Question: at which strain along [111] under uniaxial stress does the minimum direct gap of BP (zinc blende) reach 3.936 eV, within 0.030 eV? The answer is obtained from HSE06@PBE calculations in GPAW 26.7.0. The calculations used structures previously relaxed with PBEsol. Calculations are available only at -4.5, -3, -1.5 and 0 %.

An initial calculation at 0 % gives 4.325 eV.

Run 1 was placed at a boundary setting and returned a value above the target. All remaining candidates lie on one side of it. The next run, at −3 %, returned 3.956 eV. This satisfies the tolerance for the target value 3.936 eV, and the search ends after two runs.